Calculations with PBE in GPAW 26.7.0 serve to find the biaxial strain in the (0001) plane at which the band gap of AlGaIn2O6 (P-6m2) equals 1.882 eV within 0.006 eV. All structures used here had previously been relaxed with PBEsol. Runs could be performed at -0.5, 0, +0.5 and +1 % and at no other settings.

Starting at -0.5 %, the result is 1.923 eV. The value from the first run, made at an extreme setting, exceeds the target. With the search thus confined to one side, +0.5 % follows and gives 1.843 eV. Drawn through the last two runs, a straight line meets the target at about +0.01 %. The next run is at 0 %, the nearest setting, and gives 1.883 eV. With this value inside the tolerance, no further runs are needed.

The table below summarizes every run, arranged in the sequence in which it was performed.

```
strain (%)  band gap (eV)
-0.5                1.923
0.5                 1.843
0                   1.883
```